To find which of 12 crystals of space group I4/mcm reached a volume per atom of 24.0 Å³, within 0.4 Å³, candidates were calculated singly with PBE in VASP. The mean atomic mass was already known for every candidate, as the table below lists.

| candidate | mean atomic mass (u) |
|---|---|
| V5Si2Ge | 48 |
| Mn4NiSb2 | 75 |
| LaCo9Ge4 | 69 |
| Nb8VRu4Sn | 94 |
| Er4TmNi2Sn | 134 |
| Nb5Ge3 | 85 |
| MgTiO3 | 24 |
| KCo4Ge2 | 60 |
| MnCr4Bi2 | 97 |
| Nb9Co4Ge | 82 |
| LaNi4Sn2 | 87 |
| Tm5Ni2Bi | 146 |

For crystals of space group I4/mcm, earlier results suggested that a higher mean atomic mass usually meant a larger volume per atom, so the search followed that lead. The calculation for Nb5Ge3, the first candidate, gave 17.0 Å³. Since the value was below the target, Tm5Ni2Bi was tried next, with a higher mean atomic mass of 146 u. The result was 24.0 Å³. This crystal met the target, and the search ended there.